## Screening crystals that contain cadmium by formation energy

Among 11 crystals that contain cadmium, one with a formation energy of -0.4396 eV/atom is sought, within 0.0700 eV/atom. The candidates are calculated one by one with LDA in Quantum ESPRESSO.

Previously calculated values of the volume per atom are shown below. Each row is one candidate.

```
candidate,structure,volume per atom (Å³)
Cd2TeSe,P3m1,30.12
Na2CdSe2O6,R-3m,13.94
Zn2CdS3,P3m1,20.25
CdCoF4,P4/mmm,10.95
CdCu2SiTe4,I-42m,26.66
Ga5CdP4,R3m,20.70
AlCd2AgS4,I-42m,21.91
Sc2ZnCd,Heusler,18.80
Cd2IBr3,P-6m2,34.05
Ba3CdO4,Pm-3m,18.66
CdSe,NiAs type,21.97
```

Earlier results for crystals that contain cadmium show a trend. Those with a larger volume per atom mostly have a higher formation energy. This trend guides the choice of candidates. First, CdCoF4 is calculated. It gives -1.9705 eV/atom. The last result is too low. A larger volume per atom should help, so CdCu2SiTe4 (26.66 Å³) is calculated. It gives -0.0997 eV/atom. From a straight line through the last two results, the volume per atom should be about 23.81 Å³. CdSe, with 21.97 Å³, is the nearest one left. It gives -0.4128 eV/atom. The result is within the tolerance of the target. This crystal is the answer, found after three runs.